At which biaxial strain in the (001) plane does CrMo2N3 (Cmc2_1) have a volume per atom of 9.399 Å³, to within 0.020 Å³? Calculations with r2SCAN in the unnamed plane-wave code are used to answer this. We can run the calculations at -1.2, 0, +1.2 and +2.4 %, and at no other settings.

At −1.2 %, the first result is 9.236 Å³. So far the result is too low. It is known that stretching a crystal usually gives it more volume. Following this, the search moves to +1.2 % and obtains 9.534 Å³. From the last two runs, a straight line puts the target at about +0.1 %. Closest to that is 0 %, with a result of 9.385 Å³. That is close enough to 9.399 Å³, and the search stops after three runs.